The aim of this part is to find the share of Cd replaced by Hg at which the lattice parameter a of CdTe (zinc blende) reaches 6.474 Å, to within 0.001 Å, using Stillinger-Weber calculations in LAMMPS 22 Jul 2025. Only the settings 0, 25, 50, 75 and 100 % were available for the runs.

Starting at 0 %, the calculation returns 6.478 Å. Run one used an end setting and came out too high. That leaves settings on one side only. Next is 25 %, which gives 6.474 Å. That is within the tolerance, so this run concluded the search.